**Solution: picking one of the point defects in crystals that contain oxygen with a set defect formation energy**

From 10 point defects in crystals that contain oxygen, find one with a defect formation energy of −3.35 eV, to within 0.50 eV. Candidates are calculated singly with PBEsol in GPAW. The outward shift of the neighbours of each candidate is known from earlier calculations:

| candidate | crystal structure | defect | mean outward shift of neighbours (Å) |
|---|---|---|---|
| NbAlO4 | I-4m2 | Al-on-Nb antisite, cell of 30 atoms | −0.025 |
| FePO3 | R3m | Fe vacancy, cell of 39 atoms | 0.108 |
| ScAl3O6 | R3 | Sc vacancy, cell of 39 atoms | 0.118 |
| CaSeO4 | I4_1/a | O vacancy, cell of 23 atoms | −0.111 |
| ZrTiO4 | Pmc2_1 | O vacancy (next to 2 Ti and 1 Zr), cell of 23 atoms | 0.035 |
| Si3GeO8 | Pmmm | Si vacancy (site 2 of 3), cell of 35 atoms | 0.112 |
| MgTiB2O6 | R-3 | Mg-on-Ti antisite, cell of 40 atoms | 0.098 |
| SiGeO4 | P2_1 | Si-on-Ge antisite, cell of 24 atoms | −0.127 |
| GeSn3O8 | Pmmm | Sn vacancy (site 1 of 3), cell of 23 atoms | 0.032 |
| GeSnO4 | Cmmm | Ge-on-Sn antisite, cell of 24 atoms | −0.097 |

Among point defects in crystals that contain oxygen, a larger outward shift of the neighbours has mostly gone with a higher defect formation energy in earlier results, so the search uses this as a guide.

1. First comes the Si vacancy in Si3GeO8. Its defect formation energy is 14.25 eV.
2. Too high. Next is the Si-on-Ge antisite in SiGeO4, chosen for its smaller outward shift of the neighbours of −0.127 Å, and it gives −3.40 eV.

Since this result meets the target within the tolerance, this crystal is the answer.